# Search among crystals of three elements for a given shear modulus

We search 13 crystals of three elements for a shear modulus of 145 GPa, within 5 GPa. One candidate is calculated at a time, with PET-OMAD-S in UPET.

The table lists the mean nearest-neighbour distance of each candidate from earlier calculations.

```json
[
  {"candidate": "TiAgSi2", "structure": "P4/nmm", "mean nearest-neighbour distance (Å)": 2.6231},
  {"candidate": "Cu2SnS3", "structure": "Cm", "mean nearest-neighbour distance (Å)": 2.2875},
  {"candidate": "Pb10SeS9", "structure": "C2/m", "mean nearest-neighbour distance (Å)": 2.9424},
  {"candidate": "Si4SnC5", "structure": "I-4m2", "mean nearest-neighbour distance (Å)": 1.9226},
  {"candidate": "Al3InP4", "structure": "I-42m", "mean nearest-neighbour distance (Å)": 2.3874},
  {"candidate": "Zr4As5P3", "structure": "Pm", "mean nearest-neighbour distance (Å)": 2.6587},
  {"candidate": "Ag2PdSn", "structure": "Pmmn", "mean nearest-neighbour distance (Å)": 2.7865},
  {"candidate": "In4As3P", "structure": "Pm", "mean nearest-neighbour distance (Å)": 2.5933},
  {"candidate": "Sb2PS2", "structure": "C2/m", "mean nearest-neighbour distance (Å)": 2.4339},
  {"candidate": "SiSnC2", "structure": "P3m1", "mean nearest-neighbour distance (Å)": 1.9751},
  {"candidate": "InAgSe2", "structure": "R-3m", "mean nearest-neighbour distance (Å)": 2.7869},
  {"candidate": "KLaO2", "structure": "R-3m", "mean nearest-neighbour distance (Å)": 2.5550},
  {"candidate": "ZrHfN2", "structure": "P3m1", "mean nearest-neighbour distance (Å)": 2.2521}
]
```

In earlier results for crystals of three elements, the mean nearest-neighbour distance and the shear modulus mostly move in opposite directions. A larger mean nearest-neighbour distance points to a lower shear modulus. This guides the search.

First candidate: Pb10SeS9. Result: 25 GPa.

The result is below the target. Next is ZrHfN2, whose mean nearest-neighbour distance is smaller, at 2.2521 Å. It gives 149 GPa.

This is the crystal the search looked for.